To find a crystal among 14 crystals that contain oxygen with a mean nearest-neighbour distance of 1.625 Å (within 0.030 Å), candidates were calculated one after another at the r2SCAN+D3(BJ) level using VASP. The previously known mean atomic masses of the candidates are collected in the following table.

```
candidate  structure  mean atomic mass (u)
SbPO4         P2_1/m                 36.12
ZnSnO2            Pm                 54.02
PdO2       CdI2 type                 46.14
CsLaGe2O6     P4/mmm                 51.31
ZnH2O2         P-3m1                 19.88
Hg2TeO3         Pma2                 96.13
Bi2Sb2O3        R-3m                101.35
MgSnO2          Pmm2                 43.75
Hg2GeSnO5       P3m1                 74.72
CuBi2O4       I4/mmm                 77.93
MgSnO2          P4mm                 43.75
Ag2Bi2SO3       Imm2                 89.22
MgZnSn2O6         R3                 42.31
BaCaSn2O6      Fm-3m                 51.08
```

In earlier results for crystals that contain oxygen, crystals with a higher mean atomic mass mostly had a larger mean nearest-neighbour distance as well, which guides the selection here. A first calculation for ZnH2O2 gives 1.195 Å. Being too low, this led us to a candidate with a higher mean atomic mass, namely ZnSnO2 (54.02 u), for which the calculation gives 2.055 Å. On a linear estimate from the two most recent results, the target corresponds to a mean atomic mass near 36.95 u. The closest remaining candidate is SbPO4, at 36.12 u. Its result is 1.610 Å. The search therefore ends with this crystal, which is the one that was sought.